We want to find the biaxial strain in the (001) plane at which HfO2 (Pnma) has a band gap of 3.314 eV, give or take 0.007 eV. To get there, we run PBEsol in FLEUR MaX-R8.1. For the structures, we started from ones relaxed with r2SCAN. Keep in mind that the choices are -2.4, -1.2, 0, +1.2 and +2.4 %. We can't do a run at any other setting.

Starting at 0 %, we get 3.341 eV. That's too high, and from one run we can't tell which way to go, so we try +1.2 %. It gives 3.375 eV. A linear estimate based on the last two runs says about -1.0 %. The nearest setting we have is -1.2 %, giving 3.311 eV. That lands inside the tolerance around the target of 3.314 eV, so we stop.